At what share of Ge replaced by C does the lattice parameter b of Si3Ge4Sn (Cm) come to 3.711 Å, give or take 0.010 Å? This search answers the question with PET-OMAD-S calculations run in UPET. Runs are available at 0, 6.25, 12.5 and 25 % and at no other settings.

At 0 %, the starting point, the calculation yields 3.990 Å. With the first run at a limit of the range and its value too high, the remaining choices all lie on one side. The run at 12.5 % yields 3.868 Å.

The linear estimate from the last two runs is about 28.6 %. The nearest setting we can use is 25 %, and it gives 3.716 Å. That is within the tolerance, and the search stops here, after three runs in total.